Question: which of 12 crystals that contain palladium has a mean nearest-neighbour distance of 2.618 Å, within 0.020 Å? Method: PBE in VASP, one candidate per run. The mean atomic mass is available for all candidates before the search. The list follows.

```
candidate           mean atomic mass (u)
NiPdIr2Si4 (Pm)                       83
NiPdPtRu3 (Pmm2)                     111
Tl2PdCl4 (P4/mmm)                     94
Zr3CoPd2Ge3 (Amm2)                    85
NiPdPt2Ge4 (Pm)                      106
SrPd2As2 (P4/nmm)                     90
Fe3Pd2Pt (P4/mmm)                     96
Cd2Ni3Pd3N2 (P4mm)                    75
FePd3 (I4/mmm)                        94
Co4Pd (Immm)                          68
BaPdF4 (I4/mcm)                       53
CoPd3Te2SeS (P3m1)                    93
```

The choice is guided by earlier results for crystals that contain palladium. In these, a higher mean atomic mass mostly comes with a larger mean nearest-neighbour distance.

First candidate: Co4Pd, with a mean nearest-neighbour distance of 2.440 Å. The value falls short. Moving to a higher mean atomic mass, the next candidate is NiPdIr2Si4 (83 u). It gives 2.395 Å. NiPdIr2Si4 did not behave as the rule of thumb expects. Its result went further from the target. So the mean atomic mass alone does not decide. To bring the value up, Fe3Pd2Pt is next, as its mean atomic mass is higher (96 u). The result is 2.687 Å. By a straight line through the last two results, the target lies at a mean atomic mass of about 93 u. Among those not yet calculated, CoPd3Te2SeS is closest, with 93 u. Its result is 2.611 Å. That is close enough to 2.618 Å. This crystal is the one looked for.